**Target bulk modulus among crystals of space group Pm-3m**

The question is which of 11 crystals of space group Pm-3m has a bulk modulus of 91.81 GPa, within 9.00 GPa. The bulk modulus is calculated for one candidate at a time with PET-OMAD-S in UPET. From earlier calculations, the following values of volume per atom are available for the candidates:

```
candidate	volume per atom (Å³)
Hf3TaC4	11.848
K4BrF3	24.494
TeSe7	22.786
Li2AgBi	18.456
TiAl3N4	8.607
Mg8SiGe3	21.337
Ba3SrCl8	30.657
Ca3CdF8	13.218
Te5Se3	27.400
ZrV3C4	9.783
Cu3AgBr4	19.625
```

For crystals of space group Pm-3m, earlier results indicate that the bulk modulus is mostly lower when the volume per atom is larger. This trend was applied when selecting candidates.

TeSe7 is calculated first, and its bulk modulus comes out as 72.05 GPa. The value lies below the target, and a candidate with a smaller volume per atom is taken: Mg8SiGe3 (21.337 Å³), which gives 49.93 GPa. The rule of thumb is not followed by Mg8SiGe3, whose result lies further from the target. Other factors than the volume per atom must play a part, and the search is continued. With the result below the target, Cu3AgBr4 is calculated next, as its volume per atom of 19.625 Å³ is smaller. This yields 66.04 GPa. Following a straight line through the last two results, a volume per atom of about 16.886 Å³ should fit. Li2AgBi, with 18.456 Å³, is the nearest remaining and gives 42.31 GPa. The result for Li2AgBi moved away from the target, against the rule of thumb, so the volume per atom is not all that counts. The search is continued. Since the value is too low, a smaller volume per atom is looked for. Ca3CdF8 (13.218 Å³) is chosen and gives 92.58 GPa. With this, the sought crystal is found, and no further candidates were calculated.